# Crystals of space group P-3m1: picking a crystal by its mean nearest-neighbour distance

Among 9 crystals of space group P-3m1, you look for a mean nearest-neighbour distance of 2.2885 Å, with a tolerance of 0.0200 Å. The calculations run one by one in VASP with r2SCAN.

The table gives the mean atomic mass, already known, for every candidate.

| candidate | mean atomic mass (u) |
|---|---|
| CoAgSn2 | 101.06 |
| ScGa2InS6 | 49.16 |
| Zr3HfN4 | 63.52 |
| SiGe | 50.36 |
| ScAl2BiO6 | 40.39 |
| GaInAg2O4 | 58.03 |
| SrSn2Sb2 | 113.71 |
| MgCd2O3 | 49.52 |
| Ga2PN | 46.11 |

The choice follows a trend from earlier results for crystals of space group P-3m1. Where the mean atomic mass is higher, the mean nearest-neighbour distance is mostly larger as well.

1. For ScGa2InS6, the first candidate, you obtain 2.4533 Å.
2. The result lies above the target. You move to a lower mean atomic mass and pick ScAl2BiO6 (40.39 u), which yields 1.9357 Å.
3. A linear estimate from the last two results points to a mean atomic mass near 46.37 u. The closest remaining candidate is Ga2PN (46.11 u), which yields 2.2881 Å.

That matches the target of 2.2885 Å, and the search ends after three runs.